**A target effective electron mass among crystals of space group Amm2**

I look for an effective electron mass of 0.5 mₑ, within 0.1 mₑ, among 8 crystals of space group Amm2. The calculations are done with LDA in CP2K, one crystal at a time.

From earlier calculations I already know the minimum direct gap of each candidate:

```
candidate  minimum direct gap (eV)
InB5P3N3                     0.300
Al2GaB3N6                    2.090
InBN2                        0.652
AlB5P3N3                     0.407
GaB5P3N3                     0.395
In2IBr                       0.865
SnSiO3                       2.224
Al3B3PN5                     1.782
```

I rely on a pattern seen earlier for crystals of space group Amm2: those with a larger minimum direct gap mostly show a larger effective electron mass. Starting with InBN2, I get 0.3 mₑ. The value falls short, so I look for a larger minimum direct gap and pick Al3B3PN5, at 1.782 eV. Its result is 0.5 mₑ. That is within the tolerance, so this is the crystal I was looking for.